LiNbO3 (R-3c): the biaxial strain in the (0001) plane that gives the wanted volume per atom

Calculations with PBE in VASP are used to find the biaxial strain in the (0001) plane at which LiNbO3 (R-3c) has a volume per atom of 10.91 Å³, to within 0.01 Å³. Calculations are available for 0, +0.5, +1 and +1.5 % only.

At +1.5 %, the first run yields 11.06 Å³. It is known that stretching a crystal usually gives it more volume. As the current value is too high, +1 % is run next and gives 10.99 Å³. From the last two runs, a straight line suggests about +0.43 %. The closest setting available is +0.5 %, which yields 10.92 Å³. This meets the target: at +0.5 %, 10.92 Å³ is obtained, after three runs in all.